The aim here is a volume per atom of 28.7 Å³ for In2PI (P3m1), accurate to 0.1 Å³, and the setting to vary is the biaxial strain in the (0001) plane. All runs use PBE+D3(BJ) in VASP. We should keep in mind that runs can only be made at the following settings: -0.8, 0, +0.8 and +1.6 %.

At +0.8 %, the starting point, the result is 29.0 Å³.

The value so far is too high. Since stretching a crystal usually gives it more volume, the next setting should lie on the side this indicates, and so we take 0 %, which gives 28.7 Å³.

The result is close enough to the target of 28.7 Å³, and no further runs are needed.